## Finding the share of Sr replaced by Ba that gives Sr6SnPbO2 (P4/mmm) the required lattice parameter c

This search finds the share of Sr replaced by Ba that brings the lattice parameter c of Sr6SnPbO2 (P4/mmm) to 10.459 Å, with a tolerance of 0.030 Å. All runs were done with LDA in GPAW 26.7.0. Keep in mind that the calculations are available at 0, 33.3, 50, 83.3 and 100 % and at no other settings.

A first calculation at 50 % returns 10.389 Å. That is too low, and a single run does not tell us which way to move. A second run at 83.3 % gives 10.476 Å. This falls inside the tolerance, so no further runs are needed. In total the search took two runs.